The aim is to find the pressure that brings the lattice parameter a of BaTe (rock salt) to 6.7612 Å, within 0.0090 Å. Each run is a PET-OMAD-S calculation in UPET 0.3.1. For reference, the available settings are 0, 1, 2 and 3 GPa, and no others.

We begin at 0 GPa, which gives 6.9446 Å. A value that is too high calls for a change of setting, and pressure usually shortens the lattice parameters. The next choice is 1 GPa, with a result of 6.8742 Å. From the last two runs, a linear estimate gives roughly 2.6 GPa. The next run is at 3 GPa, the nearest available setting, with a result of 6.7594 Å. The result meets the target within the tolerance, which ends the search after three runs.